The aim was an in-plane stress of -1.61 GPa for SrSbSe2F (P4/nmm), within 0.30 GPa, by varying the biaxial strain in the (001) plane. Calculations used PBE+D3(BJ) in VASP 6.6.1. Only -2.4, -1.2, +1.2 and +2.4 % are available as settings for the runs.

At +1.2 %, the result is 1.34 GPa. It is known that more stretching needs more tensile stress. The result so far was too high, so the next setting was -2.4 %. This gave -3.25 GPa. The linear estimate is -1.1 %. The nearest setting we can use is -1.2 %. It gives -1.53 GPa. The result is close enough to -1.61 GPa, so no further runs were needed.